Selecting a crystal by elastic constant C13 from among crystals that contain iodine

This workflow searches 8 crystals that contain iodine for an elastic constant C13 of 46.81 GPa, accepting results within 1.00 GPa. Each candidate is calculated in turn with PET-OMat-S in UPET 0.3.1. For reference, the table below lists the mean nearest-neighbour distance of every candidate, taken from earlier calculations.

```
candidate  structure  mean nearest-neighbour distance (Å)
MnCdPI          P3m1                               2.7275
Cs2SnPbI6       P4/m                               3.3479
Co2PI          P-6m2                               2.4180
Cu2IBr           R3m                               2.5211
Na3CuI4         R-3m                               3.1189
Co2IN           P3m1                               2.0058
Ba2SbI          P3m1                               3.4759
Li2IBr           R3m                               2.6048
```

The search draws on a trend seen in earlier results for crystals that contain iodine, where a larger mean nearest-neighbour distance mostly comes with a lower elastic constant C13.

The first candidate is MnCdPI, with a calculated elastic constant C13 of 21.86 GPa. The last result is short of the target, so the search moves to Co2IN, which has a smaller mean nearest-neighbour distance (2.0058 Å). It returns 46.88 GPa. The value is close enough to 46.81 GPa, so this is the crystal required.